The question was at which biaxial strain in the (001) plane the strain normal to the plane of PdSe (P4_2/m) reaches -1.657 %, within 0.300 %. We answered it with PET-OMAD-S calculations in UPET. Only the settings -3, -1.5, +1.5 and +3 % were available for the runs.

At -1.5 %, the first calculation gave 1.637 %.

Because a crystal that is stretched in a plane usually gets thinner across it and the last result was too high, the next setting followed directly: +3 %. Its run gave -3.270 %.

From a linear estimate through the last two runs, the target lay at about +1.5 %. We ran the nearest available setting, +1.5 %, and got -1.622 %.

This was close enough to -1.657 %, which ended the search after three runs.

Below, the runs described so far are listed in the order they were carried out.

| strain (%) | normal strain (%) |
|---|---|
| -1.5 | 1.637 |
| 3 | -3.270 |
| 1.5 | -1.622 |